**Finding the biaxial strain in the (10-10) plane at which MoN (P6_3/mmc) reaches a target mean nearest-neighbour distance**

At which biaxial strain in the (10-10) plane does the mean nearest-neighbour distance of MoN (P6_3/mmc) reach 2.157 Å, within 0.001 Å? Calculations with PET-OMat-S in UPET 0.3.1 answer this. Calculations can be done at -1.6, -0.8, 0, +0.8 and +1.6 % and at no other setting.

Starting at 0 %, the result is 2.167 Å. It is known that stretching a crystal usually moves its atoms apart. With the current value too high, the search continues at −1.6 %, which yields 2.147 Å. A straight line through the last two runs reaches the target at about −0.80 %. The nearest setting available is −0.8 %, which gives 2.157 Å. The result lies close enough to 2.157 Å, so the search stops after three runs.

The following table gives each of these runs in order of execution.

```
strain (%)  mean nearest-neighbour distance (Å)
0                                         2.167
−1.6                                      2.147
−0.8                                      2.157
```